Locating the share of Ni replaced by Cu at which Co3Ni5 (P2/m) attains a target shear modulus

We determine the share of Ni replaced by Cu at which the shear modulus of Co3Ni5 (P2/m) reaches 88.6 GPa to within 2.0 GPa, using SevenNet-l3i5 calculations in SevenNet 0.13.0. No settings other than 0, 20, 60, 80 and 100 % were included in the calculations.

An initial run at 80 % yields 68.1 GPa. As the result lies below the target and the direction of change is not yet known, a second calculation is carried out at 100 %. It gives 58.7 GPa. A straight line through the last two runs reaches the target at approximately 36 %. The nearest available setting, 20 %, gives 88.9 GPa. Agreement with 88.6 GPa is thus achieved within the tolerance, concluding the search after three runs.

A chronological summary of all runs discussed above is provided in the table that follows.

| share replaced (%) | shear modulus (GPa) |
|---|---|
| 80 | 68.1 |
| 100 | 58.7 |
| 20 | 88.9 |